Calculations with HSE06, run in the unnamed code, are used to find the biaxial strain in the (001) plane at which Nb2O5 (C2/m) has a volume per atom of 13.20 Å³ to within 0.04 Å³. Only the following settings can be calculated: -3.6, -2.4, -1.2 and 0 %.

The search starts at 0 %, which gives 13.99 Å³.

So far the value is too high. It is known that stretching a crystal usually gives it more volume. Accordingly, -2.4 % is tried next and gives 13.47 Å³.

A linear estimate from the last two runs puts the target near -3.6 %. The closest setting available, -3.6 %, gives 13.19 Å³.

That is close enough to 13.20 Å³, and the search finishes here.